Runs with PBE in the unnamed plane-wave code were carried out on Si5GeC4 (I-4) to find the biaxial strain in the (001) plane that gives a strain normal to the plane of -0.49 %, within 0.07 %. Runs are possible at -1, -0.5, +0.5 and +1 % and at no other settings.

A first run was made at -1 %, giving 0.65 %. The result so far is too high. Given that a crystal that is stretched in a plane usually gets thinner across it, the appropriate next setting is +0.5 %, and the value obtained with it is -0.33 %. The next run was made further along, at +1 %, because the last step had not gone far enough. It gave -0.66 %. With +0.5 %, the closest result of -0.33 % is obtained, but it is not within the tolerance. The target of -0.49 % is enclosed by the results for the neighbouring settings +0.5 % and +1 %. If a straight line is drawn between these two results, the target is reached at about +0.74 %.